**Which of the films that contain gallium has the wanted ionisation energy**

The task is to find, among 12 films that contain gallium, one with an ionisation energy of 6.69 eV, give or take 0.03 eV. Each candidate is calculated in turn with revPBE in SIESTA 5.4.2. The crystal structures were relaxed beforehand with PBE. For each candidate, the band gap comes from earlier calculations. They are listed below.

```
candidate          crystal structure    film  band gap (eV)
Al3GaPN3(11-20)                 P3m1   5.0 Å            1.3
Al4GaAs2P3(100)                 Imm2   7.9 Å            1.4
BaCaGa4P4(11-20)               P-3m1   3.9 Å            0.8
Ga5Sb4As(100)                  I-4m2   4.3 Å            0.9
Ga3AsP2(010)                    Imm2  17.8 Å            1.1
Ga2SbAs(11-20)                   R3m   8.5 Å            0.9
Al2Ga3P5(11-20)                  R3m   5.8 Å            0.6
AlGa2Sb2As(11-20)               P3m1   6.5 Å            0.3
Ga2O3(0001)                     R-3c   9.1 Å            2.7
AlGaIn2Sb4(11-20)                R3m   6.8 Å            0.3
Ga3Sb2As(11-20)                 P3m1   4.3 Å            1.3
Al2GaAs3(100)                  I-4m2   6.1 Å            0.4
```

The choice of candidates draws on a trend seen in films that contain gallium. There, a larger band gap mostly goes with a higher ionisation energy. The first candidate is Ga3AsP2(010). Its ionisation energy comes out at 4.96 eV. This is below the target. A candidate with a larger band gap should help, and Ga2O3(0001) has one, at 2.7 eV. Its result is 6.70 eV. That result is close enough to the target of 6.69 eV. The search ends with this crystal.